### Selection among crystals that contain bismuth by bulk modulus

Among 15 crystals that contain bismuth, a crystal is sought whose bulk modulus is 149 GPa ± 6 GPa. Candidates are calculated one by one with PBEsol in the unnamed plane-wave code.

Known formation energy of the candidates (earlier calculations):

| candidate | formation energy (eV/atom) |
|---|---|
| K2TaBiO6 (Fm-3m) | -1.94 |
| Nb6BiSb (Pm-3) | -0.19 |
| CaBiAsO6 (P312) | -1.61 |
| ScAlBi2O6 (P4/mmm) | -2.12 |
| Bi2SeO6 (Ccce) | -1.08 |
| Ca6BiSbN2 (Fm-3m) | -1.14 |
| K2ZnCdBi2 (P-6m2) | -0.25 |
| GaBiTeO6 (P312) | -1.42 |
| Ba2FeBiO6 (Fm-3m) | -1.96 |
| La2Pd2Bi (P4/mbm) | -0.89 |
| ZnBi2O6 (Pmn2_1) | -0.88 |
| HfZnBi (P4/mmm) | 0.01 |
| In3Bi2P (P3m1) | 0.04 |
| Ca4Bi2O (I4/mmm) | -1.57 |
| Pt2Bi3Sb (R-3) | -0.29 |

Among crystals that contain bismuth, a higher formation energy has in earlier results mostly gone with a lower bulk modulus. The choice of candidates follows this rule.

1. Ca6BiSbN2 is calculated first. Its bulk modulus is 61 GPa.
2. Since the value lies below the target, ScAlBi2O6 is chosen for its lower formation energy of -2.12 eV/atom. It yields 182 GPa.
3. From a straight line through the two latest results, the formation energy sought is about -1.85 eV/atom, so K2TaBiO6, whose formation energy of -1.94 eV/atom is nearest among those remaining, is calculated next. It gives 152 GPa.

The tolerance is met, and this crystal is the one looked for. The search took three runs.